# A target band gap among crystals of four elements

Which of 14 crystals of four elements has a band gap of 0.741 eV, within 0.080 eV? Candidates are calculated one at a time with PBE using GPAW 26.7.0. Before these calculations, all structures had been relaxed with PBEsol. Below is the mean atomic mass of each candidate, known before the search.

| candidate | structure | mean atomic mass (u) |
|---|---|---|
| Zr2TiN2O | I4/mmm | 46 |
| GaInBi2O6 | R3 | 70 |
| ZrHf5N6O3 | Cm | 74 |
| NaTaGeO5 | C2/c | 45 |
| V2AgHO6 | R3 | 31 |
| Ba2Sc2As2C | P-6m2 | 75 |
| Mg6ZnCdO8 | P4/mmm | 28 |
| Fe5Co2NiPt2 | P2/m | 85 |
| AlInCu2O4 | P-3m1 | 42 |
| AlGaIn2As4 | P3m1 | 78 |
| AlGaIn6N8 | P3m1 | 56 |
| Sc2Al3Ga2N7 | Cm | 29 |
| NbInGe2O6 | P4/mmm | 45 |
| LuTaGe2O6 | P4/mmm | 60 |

For crystals of four elements, earlier data link mean atomic mass and band gap in opposite directions. A higher mean atomic mass mostly comes with a smaller band gap. The search follows this link. First, Zr2TiN2O is calculated. It gives 0.000 eV. The last result is too low. A lower mean atomic mass should help, so V2AgHO6 (31 u) is calculated. It gives 1.041 eV. The result is above the target. The next candidate should have a higher mean atomic mass. That is AlInCu2O4, at 42 u, which gives 0.725 eV. This crystal is the one that was searched for.